Looking among 12 crystals of three elements for a mean nearest-neighbour distance of 2.245 Å within 0.030 Å. Mean nearest-neighbour distance is calculated for one candidate at a time, with PET-OMAD-S in UPET 0.3.1.

Candidates and their known mean atomic mass:

```
candidate          mean atomic mass (u)
Ga2TeSe2 (I4_1md)                  85.0
Zr4ZnAg (Cmmm)                     89.7
La3ScAs4 (Pm-3m)                   95.2
Hf3Ti2N5 (C2/m)                    70.1
Zn4CdS5 (R3m)                      53.4
ZnCdO2 (P4/mmm)                    52.4
ZrTaN (P4/nmm)                     95.4
Ag2PdSn (P2_1/m)                  110.2
NbReP2 (Pmm2)                      85.3
GaAlP2 (P-4m2)                     39.7
Sc5GaN6 (C2/m)                     31.5
La3YS4 (Pm-3m)                     79.2
```

For crystals of three elements, earlier results link a higher mean atomic mass mostly to a larger mean nearest-neighbour distance, which guides the next choice.

1. Run 1 is Zn4CdS5, with mean nearest-neighbour distance at 2.335 Å.
2. The result is too high, so ZnCdO2 follows, its mean atomic mass lower at 52.4 u. Result 2.254 Å.

That meets the target. The search ends with this crystal after two runs.